## Finding the shear strain between [001] and [110] that gives GaP (zinc blende) the wanted band gap

At which shear strain between [001] and [110] does the band gap of GaP (zinc blende) reach 1.344 eV, within 0.020 eV? We answer this with LDA calculations in ABINIT. All structures come from a prior relaxation with r2SCAN. The workflow accepts only 0, +1.5, +3 and +4.5 % as settings, so the answer has to come from this list.

Starting at 0 %, we obtain 1.448 eV.

Our first run sits at an extreme setting, and its value comes out too high. Only settings on one side remain, so we try +1.5 % next, which gives 1.346 eV. This meets the target of 1.344 eV within the tolerance, which ends the search after two runs.